Calculations with r2SCAN in the unnamed code are used to track down the strain along [0001] under uniaxial stress at which the minimum direct gap of BP (wurtzite) comes to 2.715 eV, allowing a margin of 0.010 eV. Because runs can only be performed at -3.6, -2.4, -1.2 and 0 %, the question comes down to choosing among these settings.

The search begins at 0 %, where the result is 2.902 eV. The search began at the edge of the range, where the result turned out too high. That narrowed the options to settings on one side only, and the following run, with -2.4 %, gives 2.753 eV. That moved in the right direction without quite getting there, and a run further on at -3.6 % gives 2.679 eV. No available setting delivers the target of 2.715 eV within the tolerance. It lies between the results of the neighbouring settings -3.6 % and -2.4 %, of which -3.6 % is closer at 2.679 eV. Drawing a straight line between those two results suggests the target would be met at around -3.0 %.